This memo covers a search through 13 crystals that contain tantalum for a formation energy of -0.448 eV/atom, with a tolerance of 0.100 eV/atom. I run LDA calculations in GPAW 26.7.0 on one candidate at a time. Earlier calculations give the volume per atom for each candidate, as follows.

| candidate | volume per atom (Å³) |
|---|---|
| TaAlC2 (P6_3mc) | 12.58 |
| HfTaCN (P4/mmm) | 10.95 |
| YTaSiGeO8 (I-4) | 9.98 |
| TaAgIrMo (Pmm2) | 15.20 |
| YTaSi2O8 (I-4m2) | 10.74 |
| TaGaCu2 (Heusler) | 13.32 |
| ScTaO4 (P2/c) | 11.19 |
| HfTaC (P3m1) | 14.31 |
| TaNbN2 (P-6m2) | 10.40 |
| TaSn4SeS9 (P3m1) | 21.11 |
| Ti3TaSi2Ge2 (Pmmm) | 14.83 |
| TaSiC2 (R3m) | 12.28 |
| ZrTaC2 (P4/mmm) | 11.48 |

Earlier results for crystals that contain tantalum show that those with a larger volume per atom mostly have a higher formation energy. I used this to guide the choice.

Starting with ScTaO4, I obtain a formation energy of -3.575 eV/atom. Since the result is below the target, I picked a crystal with a larger volume per atom: TaAgIrMo, at 15.20 Å³. It gives 0.004 eV/atom. The straight line through the last two results meets the target near a volume per atom of 14.69 Å³, so I ran Ti3TaSi2Ge2, whose volume per atom of 14.83 Å³ is the closest left. It gives -0.475 eV/atom. This is the crystal I was looking for, so the search ends here.